Among 10 crystals that contain tellurium, one with a volume per atom of 31.99 Å³, within 0.30 Å³, was sought. Candidates were calculated one after another with PBEsol in SIESTA 5.4.2.

Known values of the mean atomic mass for the candidates were as follows.

| candidate | mean atomic mass (u) |
|---|---|
| NaLiMn3Te4 (Cm) | 78 |
| Sn4PbTe5 (I4/mmm) | 132 |
| Zn4Te2SeS (Cm) | 78 |
| MgTe (P6_422) | 76 |
| NbSbTe4 (Imma) | 121 |
| Li2Ga2TeSe3 (Fmm2) | 65 |
| MgHgTe10 (C2/m) | 125 |
| Ga6SbPTe4 (C2/m) | 90 |
| CdHg4Te4Se (I-4) | 150 |
| Mg3PtTe2Se2 (Pmmm) | 85 |

Among crystals that contain tellurium, a higher mean atomic mass had mostly gone with a larger volume per atom in earlier results. The search used this as a guide, within crystals that contain tellurium only.

The first candidate was Zn4Te2SeS, with a calculated volume per atom of 24.82 Å³. The result lay below the target. The next candidate, Sn4PbTe5, had a higher mean atomic mass (132 u) and gave 32.04 Å³. The match was found here, after two runs.